# Setting the ionisation energy of Ca2PtO4 (Pbam) by thickness of a film with (100) faces

Calculations with SCAN+rVV10 in VASP were run to find the thickness of a film with (100) faces that brings the ionisation energy of Ca2PtO4 (Pbam) to 4.15 eV, within 0.01 eV. Structural relaxation preceded the calculations and was done with HSE06. At present, runs can be set up at 5.7, 8.6, 11.4 and 14.3 Å only.

A first run at 11.4 Å results in 4.42 eV.

This is above the target, and one run does not show which way to go, so a second run is made at 5.7 Å. It gives 4.15 eV.

That is close enough to 4.15 eV, so the search stops after two runs.